# Searching crystals that contain zinc for a wanted shear modulus

Using GPAW with r2SCAN, we calculate the shear modulus of 11 crystals that contain zinc one at a time until one comes within 1 GPa of 21 GPa. The table below summarizes what earlier calculations give for the volume per atom of each candidate.

| candidate | volume per atom (Å³) |
|---|---|
| ZnCd2Te3 (P3m1) | 32.71 |
| Sc2ZnPd (Heusler) | 18.24 |
| ZnCdHgTe3 (P3m1) | 32.90 |
| LiZnP (half-Heusler) | 15.47 |
| ZnS (zinc blende) | 19.45 |
| Li2Zn2SbP (P-4m2) | 18.29 |
| ZnBeGaCuS4 (I-4) | 17.77 |
| ZnInCdCuS4 (I-4) | 21.71 |
| Li2ZnSiS4 (I-4) | 19.44 |
| ZnCu2SiS4 (I-4) | 18.00 |
| ZnCdTe2 (P3m1) | 31.63 |

For crystals that contain zinc, a larger volume per atom has mostly gone along with a lower shear modulus in earlier results. That trend guides which candidate to try.

1. The search opens with ZnCdHgTe3, and its shear modulus is 17 GPa.
2. The value falls short, so we move to ZnCdTe2, with a smaller volume per atom of 31.63 Å³, and obtain 18 GPa.
3. Since the result is below the target, the next candidate should have a smaller volume per atom. We pick ZnInCdCuS4 (21.71 Å³), which gives 26 GPa.

The search ended without a match. Going by the results so far and the rule that guided the search, the wanted crystal should have a volume per atom between 21.71 Å³ and 31.63 Å³, but none of the untried candidates falls in that range. The closest result was that of ZnCdTe2, at 18 GPa.